For CoBr2 (single layer), we search for the biaxial strain in its plane that gives a film height of 2.81 Å, within 0.01 Å, using PBEsol as implemented in VASP. We compute this quantity only at -1.5, 0, +1.5 and +3 %.

We start at 0 % and obtain 2.85 Å. A second run at +3 % gives 2.76 Å. It is needed because the first value is too high and one run does not show which way to move.

The straight line through the two most recent points crosses the target at roughly +1.3 %. Running at +1.5 %, as close as the settings allow, gives 2.80 Å. This result lies within the tolerance, and the search ends.